**Selecting from crystals of space group Imm2 by maximum zone-centre phonon frequency without LO shift**

The aim is to find which of 13 crystals of space group Imm2 has a maximum zone-centre phonon frequency without LO shift of 495 cm⁻¹, within 20 cm⁻¹. The maximum zone-centre phonon frequency without LO shift is calculated for one candidate at a time with MACE-MPA-0 in MACE. The table lists the volume per atom of each candidate, taken from earlier calculations.

| candidate | volume per atom (Å³) |
|---|---|
| CaAl2Ga2 | 20.334 |
| HfAl2PbO6 | 10.960 |
| Mg3CdSn2O8 | 12.584 |
| AlGaBP3 | 17.492 |
| HfNb2VSi8 | 14.793 |
| ZnCdSn2O4 | 19.297 |
| Mg2Cd2SiGeO8 | 11.399 |
| TiAl2Ru2W | 14.833 |
| Na2La2SeO3 | 22.231 |
| Ga3SbAsP | 24.559 |
| TaVWC3 | 10.276 |
| HfTi2NbO8 | 11.721 |
| Zn6SnO7 | 13.272 |

The candidates are crystals of space group Imm2. For such crystals of space group Imm2, earlier results link a larger volume per atom with a lower maximum zone-centre phonon frequency without LO shift in most cases. The choice relies on this link.

The search starts with TiAl2Ru2W, which gives 433 cm⁻¹. Below target. Next is Mg3CdSn2O8, chosen for its smaller volume per atom (12.584 Å³), with the result 643 cm⁻¹. On a linear estimate, the target corresponds to a volume per atom of about 14.169 Å³. Among the candidates not yet tried, HfNb2VSi8 is closest with 14.793 Å³. Its result is 420 cm⁻¹. Fitting a straight line to the last two points gives a target volume per atom near 14.050 Å³. Zn6SnO7, with 13.272 Å³, is the nearest candidate left and gives 492 cm⁻¹. The value falls inside the tolerance. This is the crystal the search was for.